The surface energy of InAs (zinc blende) as a function of thickness of a film with (110) faces

The aim is to find the thickness of a film with (110) faces that brings the surface energy of InAs (zinc blende) to 0.453 J/m², to within 0.001 J/m². Calculations use PBE in the unnamed code. Only the settings 4.4, 8.8, 13.1 and 17.5 Å are available for runs.

First, at 13.1 Å: 0.451 J/m².

The value is below the target. With only one point, the direction is unclear, so we try 4.4 Å and get 0.361 J/m².

Turning back to the other side, a run at 17.5 Å returns 0.453 J/m².

Since this falls within the tolerance, no further run is needed.